## Screening elemental crystals by minimum optical phonon frequency

Goal: find, among 11 elemental crystals, a crystal whose minimum optical phonon frequency is within 6.00 cm⁻¹ of 74.09 cm⁻¹. The minimum optical phonon frequency of each candidate is calculated separately with PBE in VASP.

For each candidate, the bulk modulus is known from earlier calculations:

```
candidate	structure	bulk modulus (GPa)
Sb	R-3m	34.53
Pd	P6_3/mmc	168.09
Zr	P6/mmm	95.54
C	P6_3/mmc	434.78
Ru	hcp	315.04
In	hcp	34.22
Ge	P4_32_12	52.94
Te	P3_221	20.74
Ge	I4_1/amd	67.86
Sn	I4/mmm	46.23
S	P3_121	6.21
```

Earlier results for elemental crystals show that those with a higher bulk modulus mostly have a higher minimum optical phonon frequency. This guides the choice of candidates.

For Ge (P4_32_12), the first candidate, the minimum optical phonon frequency comes out at 48.82 cm⁻¹.

The result falls short of the target. Moving to a higher bulk modulus, we take Ge (I4_1/amd) (67.86 GPa), which gives 67.84 cm⁻¹.

Since the value is below the target, the next candidate has a higher bulk modulus: Zr at 95.54 GPa, giving 70.92 cm⁻¹.

The search therefore ends: this is the crystal sought.